**Searching crystals of space group Pmma that contain antimony for a given mean nearest-neighbour distance**

Out of 9 crystals of space group Pmma that contain antimony, which one has a mean nearest-neighbour distance of 2.62 Å, to within 0.04 Å? I calculated the candidates one by one with PBE in VASP 6.6.1.

Here is the mean atomic mass of every candidate, which is already available.

```
candidate	mean atomic mass (u)
InAg2Sb	113.08
LiSbO2	40.17
InCu2Sb	90.92
In4Bi3Sb	151.00
Li2BiSbS4	59.11
Li2BiSbTe4	106.88
InPd2Sb	112.36
Li2BiSbO4	51.08
InNi2Sb	88.49
```

To choose the next candidate, it helps that for crystals of space group Pmma that contain antimony a higher mean atomic mass has mostly gone with a larger mean nearest-neighbour distance in earlier results.

For the first calculation I took InAg2Sb. The result is 2.87 Å. Too high, so the next choice is InNi2Sb, whose mean atomic mass is lower at 88.49 u. The result is 2.59 Å. With this result the crystal counts as a match for 2.62 Å, and no further candidates need to be checked.